### Matching a wanted formation energy across crystals that contain titanium

Which of 11 crystals that contain titanium has a formation energy of -0.42 eV/atom, within 0.07 eV/atom? We calculate the formation energy for one candidate at a time, with PBE in VASP. For each candidate, earlier calculations provide the mean nearest-neighbour distance. We list these values below.

```
candidate         mean nearest-neighbour distance (Å)
TiNiWMo (F-43m)                                2.6768
ZrHfTi2O8 (I-4)                                1.9066
Ti2NbSi6 (C222)                                2.5726
TiNi4W (F-43m)                                 2.4953
TiWC2 (P-6m2)                                  2.0853
TiZnSb2 (R3m)                                  2.6651
TiSiGe (Fdd2)                                  2.5939
HfTiPb2S6 (Pmm2)                               2.4514
HfTi2N3 (P-3m1)                                2.1661
ZrTi3N4 (C2/m)                                 2.1168
TiCrN2 (P3m1)                                  1.9489
```

The choice follows a trend from earlier results for crystals that contain titanium: a larger mean nearest-neighbour distance mostly comes with a higher formation energy. Ti2NbSi6 goes first. It gives -0.56 eV/atom. The value falls short. We choose TiSiGe, whose mean nearest-neighbour distance of 2.5939 Å is larger. The calculation yields -0.46 eV/atom. This crystal meets the target. No further calculation is needed.